Calculations with PET-OMat-S in UPET are used to determine the biaxial strain in the (001) plane at which FeNi6Pt (Fm-3m) has an in-plane stress of 1.8 GPa, to within 0.4 GPa. Calculations are available only at the following settings: -1.5, -0.75, +0.75 and +1.5 %.

Starting at +1.5 %, the result is 3.4 GPa. The current value is too high, and the physics offers a clear guide here: more stretching needs more tensile stress. Following this, the search turns to +0.75 %, where the value is 1.8 GPa. That result is close enough to the target, so no further runs are needed. In total the search took two runs.